# GaCuSe2 (chalcopyrite): volume per atom controlled by pressure

The target is a volume per atom of 18.6 Å³ for GaCuSe2 (chalcopyrite), to within 0.3 Å³. The setting varied is pressure, and each run uses r2SCAN in the unnamed code. Runs exist for 0, 1.8, 4.2, 9, 18, 30 and 45 GPa only.

The first run, at 0 GPa, gives 21.8 Å³. So far the result is too high, and pressure lowers the volume per atom. The search therefore moves to 1.8 GPa, which gives 21.3 Å³. The last two runs, joined by a straight line, point to roughly 11.5 GPa. 9 GPa is the closest setting available and yields 19.7 Å³. A straight line through the last two runs reaches the target at about 13.9 GPa. The nearest available setting is 18 GPa, which gives 18.4 Å³. With that, the result lies within the tolerance, and the search stops after four runs.